Calculations with PET-MAD-S 1.6 in UPET are made for one candidate at a time to find which of 10 crystals with the Heusler structure that contain cadmium has a maximum zone-centre phonon frequency without LO shift of 352.5 cm⁻¹ to within 6.0 cm⁻¹.

The candidates and their mean nearest-neighbour distances, as obtained in earlier calculations, are listed here.

| candidate | mean nearest-neighbour distance (Å) |
|---|---|
| Li2CdSb | 2.9295 |
| Li2CdPb | 2.9415 |
| LiCdAg2 | 2.8313 |
| LiCdPd2 | 2.7199 |
| CdAg2Sn | 2.9684 |
| Li2CdSn | 2.8809 |
| Ta2CdMo | 2.8392 |
| Mg2CdAg | 2.9145 |
| Li2MgCd | 2.8700 |
| Li2CdGe | 2.7672 |

Earlier results for crystals with the Heusler structure that contain cadmium show that those with a larger mean nearest-neighbour distance mostly have a lower maximum zone-centre phonon frequency without LO shift. This guides the choice of candidates. Run 1: Li2CdSb, 283.1 cm⁻¹. This is too low, so a crystal with a smaller mean nearest-neighbour distance is next: Li2MgCd, with 2.8700 Å. It gives 349.3 cm⁻¹. This crystal meets the target, and no further candidates need to be checked.